We look for a crystal with a formation energy of -0.9538 eV/atom, within 0.0200 eV/atom, among 9 crystals of space group Cmcm that contain selenium, calculating one candidate after another with PET-OMat-S in UPET 0.3.1.

Earlier calculations already give the mean nearest-neighbour distance of each candidate, as the table below shows.

| candidate | mean nearest-neighbour distance (Å) |
|---|---|
| BiPSe4 | 2.3148 |
| VBiSe4 | 2.3615 |
| Ga2Tl2Te3Se | 2.7900 |
| BiSbSe4 | 2.5623 |
| CrHSe2 | 2.1503 |
| CoHSe2 | 2.0718 |
| Zr3Te2Se | 2.8301 |
| FeHSe2 | 2.0780 |
| MgMn2Se3 | 2.7304 |

Previous results for crystals of space group Cmcm that contain selenium suggest a useful rule: where the mean nearest-neighbour distance is larger, the formation energy is mostly lower. The search makes use of this.

We start with BiSbSe4, which gives -0.0374 eV/atom. To bring the value down, the next choice has a larger mean nearest-neighbour distance: Zr3Te2Se, at 2.8301 Å, giving -0.9595 eV/atom. This is the crystal being sought, so the search ends here.